# Crystals that contain indium: selection of a crystal with a given mean nearest-neighbour distance

A crystal with a mean nearest-neighbour distance of 2.23 Å, within a tolerance of 0.02 Å, is sought among 11 crystals that contain indium. Calculations are performed one crystal at a time, with HSE06 in VASP 6.6.1.

The table below lists the candidates together with their mean atomic mass, which is available beforehand.

| candidate | mean atomic mass (u) |
|---|---|
| InN (zinc blende) | 64.4 |
| InAlN2 (P3m1) | 42.5 |
| ScInAg2S4 (P2/m) | 63.0 |
| Sc3InN4 (Cmmm) | 38.2 |
| In2O3 (R-3c) | 55.5 |
| AlGa2InP4 (Amm2) | 50.6 |
| ZnIn2Se4 (P-42m) | 87.3 |
| In4GeP2Te (I-42m) | 90.2 |
| InCdAgSe3 (Cm) | 95.3 |
| ScInCu2S4 (P222_1) | 51.9 |
| AlGa3In6P10 (C2) | 61.7 |

Earlier results for crystals that contain indium show that those with a higher mean atomic mass mostly have a larger mean nearest-neighbour distance. This is used to guide the choice of candidates.

A first calculation for AlGa2InP4 gave a mean nearest-neighbour distance of 2.39 Å. Since the value was above the target, Sc3InN4 was tried next, with a lower mean atomic mass of 38.2 u. The result was 2.24 Å. The target of 2.23 Å is thereby met within the tolerance, and this crystal is identified as the one sought.